Which of 9 crystals that contain hydrogen has a minimum direct gap of 3.2 eV, within 0.1 eV? We calculate the minimum direct gap for one candidate at a time, with optB86b-vdW in VASP 6.6.1. The crystal structures were relaxed beforehand with a different method, r2SCAN.

The table below gives the mean atomic mass of each candidate, which is known in advance.

| candidate | mean atomic mass (u) |
|---|---|
| GaHO2 (Pmn2_1) | 26 |
| InHO2 (Pmn2_1) | 37 |
| CaGaGeH (P3m1) | 46 |
| YHO2 (Pmn2_1) | 30 |
| LuHO2 (Pmn2_1) | 52 |
| MgB2H8 (P4_2nm) | 5 |
| RbHO (Cmcm) | 34 |
| AlHO2 (Pmn2_1) | 15 |
| PbHBrO (Pnma) | 76 |

The choice follows a trend seen in earlier results for crystals that contain hydrogen. In these crystals, the minimum direct gap mostly falls as the mean atomic mass rises. A higher mean atomic mass usually means a smaller minimum direct gap.

The search begins with InHO2. The calculation gives 2.0 eV. Too low. GaHO2 has a lower mean atomic mass, namely 26 u, so it comes next. It gives 3.4 eV. A linear estimate points to a mean atomic mass near 28 u. The nearest remaining candidate is YHO2, with 30 u. Its result is 5.0 eV. The rule of thumb fails for YHO2. Its result lies further off. Clearly the mean atomic mass is not the only factor, so the search goes on. To bring the value down, we need a higher mean atomic mass. RbHO has 34 u and gives 3.2 eV. The result is within the tolerance of the target value. This crystal is the answer.